The question is which share of Mo replaced by V brings the volume per atom of Mo (bcc) to 15.03 Å³, within 0.10 Å³. It is answered by MS-PBEl calculations carried out with VASP. Runs are available at 0, 25, 50, 75 and 100 % and at no intermediate or further settings.

The run at 0 % is the first and gives 15.61 Å³. The first run used a setting at one end of the available range, and the result was too high. Only settings on one side are therefore left, and 50 % was run next. It gave 14.34 Å³. A straight line through the last two runs reaches the target at about 23 %. The nearest available setting is 25 %, which gives 15.00 Å³. Since this is close enough to 15.03 Å³, the search is complete.